So, for ZrO2 (P4_2/nmc): which biaxial strain in the (110) plane brings its effective electron mass to 0.772 mₑ, to within 0.006 mₑ? We'll work it out with PBE, using CP2K. We can only run it at -3.6, -2.4, -1.2 and 0 %, so those are the settings to pick from.

Starting at 0 %, we get 0.804 mₑ.

Here the first run already used the outermost setting and landed too high. With only one side left to try, we take -1.2 %, and the result is 0.783 mₑ.

We're getting closer, but we need to go further. At -2.4 % we get 0.755 mₑ.

So the search ends without a match. The settings -2.4 % and -1.2 % sit next to each other and bracket 0.772 mₑ, yet both miss the tolerance. The best we have is -1.2 % with 0.783 mₑ, and interpolating linearly puts the target at roughly -1.7 %.